Search over pressure for a target lattice parameter c of Si3Ge (R3m)

At which pressure does the lattice parameter c of Si3Ge (R3m) come to 18.9007 Å, within 0.0050 Å? Runs with Tersoff in LAMMPS 22 Jul 2025 were made to find out. Only the settings 0, 0.5, 1 and 1.5 GPa were available for the runs.

At 0 GPa, the first run gave 18.9981 Å. With the value so far too high, the search moved to the side indicated by the physics, because pressure usually shortens the lattice parameters. The run at 0.5 GPa gave 18.9638 Å. A straight line through the last two runs reached the target at about 1.42 GPa. The nearest setting available, 1.5 GPa, gave 18.8975 Å. The result fell within the tolerance, and no further runs were needed.

The table below records every run in the order in which it was carried out.

```
pressure (GPa)    c (Å)
0               18.9981
0.5             18.9638
1.5             18.8975
```